This section follows a search among 11 crystals that contain gallium for a band gap of 3.6 eV, within 0.1 eV, in which the candidates are calculated one at a time with r2SCAN+D4 in the unnamed code. It should be said that the structures were not relaxed in these calculations but had been relaxed beforehand with r2SCAN. For guidance we have the mean atomic mass of each candidate, which is known in advance and given in the following table.

\begin{tabular}{lrr}
\hline
candidate & structure & mean atomic mass (u) \\
\hline
Ga2S3 & Cc & 47 \\
Al4GaAs5 & Cm & 55 \\
AlGaCu2S4 & I-4 & 44 \\
GaInSe3 & C2/m & 84 \\
AlGa2In2P5 & Cm & 55 \\
Ga2O3 & R-3c & 37 \\
Ga4As2PN & R3m & 59 \\
Al4Ga2In2As5N3 & Pm & 56 \\
AlGaCdSe4 & I-4 & 75 \\
ZnGaAgSe3 & Cm & 80 \\
Ga7Sb4As3 & Cm & 86 \\
\hline
\end{tabular}

Earlier results for crystals that contain gallium show that those with a higher mean atomic mass mostly have a smaller band gap. This guides the choice among the candidates.

Taking GaInSe3 as the first candidate, we obtain a band gap of 0.0 eV. Being too low, this points towards a lower mean atomic mass. The candidate Ga2O3, with a mean atomic mass of 37 u, gives 3.6 eV. This is the crystal that was sought, and the search ends here.